How the share of N replaced by P is chosen to give Y3InN4 (Pm-3m) a wanted volume per atom

A value of the share of N replaced by P is looked for at which the volume per atom of Y3InN4 (Pm-3m) lies within 0.5 Å³ of 15.4 Å³. The calculations are done in GPAW with r2SCAN. Calculations can be run only at the following settings: 0, 25, 50, 75 and 100 %.

The search is started at 25 %, where 16.5 Å³ is obtained. The result is too high, but with only one run it is not known which way the setting should be changed. A second run is therefore made at 0 %, and 14.2 Å³ is obtained. The target of 15.4 Å³ lies between the results for the neighbouring settings 0 % and 25 %, but neither result is within the tolerance. No setting meets the target. The closest is 25 %, with 16.5 Å³. A straight line between the two results reaches the target at about 13 %.